The question here is which of 12 crystals that contain gallium has a band gap of 0.55 eV, within 0.04 eV. We calculate the band gap one candidate at a time, with PBE+D3 in VASP 6.6.1. The structures used here were relaxed beforehand with r2SCAN.

Each candidate's mean atomic mass is available from the outset and is listed below.

```
candidate    structure  mean atomic mass (u)
AlGa2As3          Imm2                  65.2
AlGaInAs3           Pm                  72.7
Al2Ga3InAs6         Pm                  69.0
Ga4As2PN           R3m                  59.2
GaIn4As5          Imm2                  90.4
GaB2As3           Imm2                  52.7
AlGa2In3Sb6       C222                 103.5
Ga2SbAs           Pmm2                  84.0
AlGa2As3            Pm                  65.2
GaCuSe2          I-42d                  72.8
Al2GaIn3As6         Pm                  76.5
Al2GaSbAs2       I-4m2                  65.9
```

In earlier results for crystals that contain gallium, the band gap was mostly smaller where the mean atomic mass was higher. We use that to pick the next candidate.

First up is AlGa2As3 (Imm2). The calculation gives a band gap of 0.95 eV. Too high, so we pick a candidate with a higher mean atomic mass. Al2GaIn3As6 has 76.5 u and gives 0.27 eV. A straight line through the last two results puts the target at a mean atomic mass of about 71.8 u. Of the candidates left, AlGaInAs3 comes nearest with 72.7 u, and it gives 0.43 eV. The last two results, joined by a straight line, point to a mean atomic mass near 69.9 u. Running Al2Ga3InAs6, whose mean atomic mass of 69.0 u is the nearest among those left, gives 0.58 eV. Since the value is within the tolerance, this is the crystal the search was meant to find.